Question for this entry: at which thickness of a film with (001) faces does the mean nearest-neighbour distance of Ca2InN (Cmcm) come to 2.5196 Å (within 0.0020 Å)? I answer it with PET-OMat-S runs in UPET 0.3.1. I can only run the calculations at 5, 7.5, 10 and 12.5 Å.

First setting tried: 12.5 Å. Result: 2.5299 Å.

My starting point was already at the end of the range, and the result there was too high. That leaves only one direction to go, so the next run was 7.5 Å, which gave 2.5197 Å.

That matches 2.5196 Å within tolerance. Done.